Which of 10 films that contain oxygen has an electron affinity of 6.41 eV, within 0.10 eV? To answer this, the candidates are calculated one at a time with optB88-vdW in SIESTA. The crystal structures had been relaxed with r2SCAN before these calculations.

The table below lists the band gap of each candidate. These values come from earlier calculations.

\begin{tabular}{lrrr}
\hline
candidate & crystal structure & film & band gap (eV) \\
\hline
MgHf2O5(001) & Cmcm & 10.4 Å & 3.810 \\
MgZnO2(010) & Pmc2\_1 & 16.8 Å & 1.844 \\
Y2O3(0001) & P-3m1 & 5.8 Å & 3.957 \\
LaZnSbO(100) & P4/nmm & 8.4 Å & 0.605 \\
Sr2TiSnO6(100) & P4/mbm & 8.5 Å & 2.203 \\
Ba2MgSO6(110) & Fm-3m & 5.5 Å & 1.477 \\
Al4CO4(010) & Cmc2\_1 & 8.6 Å & 0.478 \\
NbNiO4(001) & P2/c & 5.0 Å & 0.258 \\
TaNO(001) & C2/m & 12.8 Å & 1.709 \\
TaInO4(001) & P2/c & 7.8 Å & 2.550 \\
\hline
\end{tabular}

For films that contain oxygen, a larger band gap mostly goes with a smaller electron affinity. The search uses this as a guide.

The search begins with Y2O3(0001), which gives 2.49 eV. The result is too low. The next candidate is Al4CO4(010), with a smaller band gap of 0.478 eV. It gives 5.21 eV. This lies below the target. A crystal with a smaller band gap is tried next: NbNiO4(001), at 0.258 eV. The result is 6.47 eV. This crystal is the one sought. The search took three runs.